## Which of the crystals that contain tin has the wanted band gap

Which of 11 crystals that contain tin comes to a band gap of 0.68 eV, within 0.10 eV, is found by calculating the candidates one after another with mBJ in VASP 6.6.1. The atomic positions and cell shapes come from an earlier relaxation with r2SCAN, a different method from the one used for the values themselves.

We already know the mean atomic mass of all candidates. The table lists it.

| candidate | structure | mean atomic mass (u) |
|---|---|---|
| Mg2Ag4GeSnSe8 | C2 | 81.45 |
| SrZr2SnO6 | P4/mmm | 48.48 |
| LaSn2BiO6 | R-3 | 68.13 |
| SrSnO3 | cubic perovskite | 50.87 |
| ZrHfSn2O8 | P-1 | 52.93 |
| Sr2TiSnO6 | P4/mmm | 43.78 |
| Ge3SnO8 | C2/m | 38.72 |
| Ba3SnO | Pm-3m | 109.34 |
| ZrSnO4 | P2_1/c | 45.66 |
| GeSn3Se4 | Imma | 93.08 |
| Ba3Sn2O7 | I4/mmm | 63.45 |

For crystals that contain tin, earlier results suggest a useful rule: where the mean atomic mass is higher, the band gap is mostly smaller. This helps decide which candidate to try.

We start with LaSn2BiO6. Its band gap is 1.73 eV. This is too high, so the next candidate should have a higher mean atomic mass: Mg2Ag4GeSnSe8, with 81.45 u. It gives 1.36 eV. A linear estimate from the two latest results suggests a mean atomic mass of roughly 105.93 u. Among those not yet tried, Ba3SnO is nearest, with 109.34 u. Its result is 0.00 eV. Joining the last two results with a straight line points to a mean atomic mass near 95.40 u. The closest remaining candidate is GeSn3Se4, at 93.08 u, which yields 0.73 eV. This result is within the tolerance, and so this crystal is the answer to the search.